Among 12 crystals of space group Cmmm, I want the one whose Drude plasma energy comes to 9.67 eV within 0.06 eV. The Drude plasma energy is calculated with PBE in VASP, candidate by candidate. The volume per atom of every candidate is known from earlier calculations. I list them here.

| candidate | volume per atom (Å³) |
|---|---|
| FeCoPd2 | 13.6 |
| FeCoPt2 | 13.8 |
| AlFe2B2 | 9.2 |
| Al3PtRh2 | 13.9 |
| FeCoNi2 | 11.1 |
| Co2PtRh | 13.1 |
| CoCu2Pt | 12.9 |
| Al3Rh2Ru | 13.5 |
| Al3Cu | 15.1 |
| Fe2CoNi | 11.3 |
| CoNiPt2 | 13.5 |
| CoNiCu2 | 11.4 |

Earlier results for crystals of space group Cmmm show that those with a larger volume per atom mostly have a higher Drude plasma energy. I use this to choose the next candidate. First candidate: FeCoPt2. Its Drude plasma energy comes out as 6.19 eV. Below target, so I go to Al3Cu, with a larger volume per atom of 15.1 Å³, and get 9.67 eV. It matches 9.67 eV within the tolerance, so this is the crystal I wanted.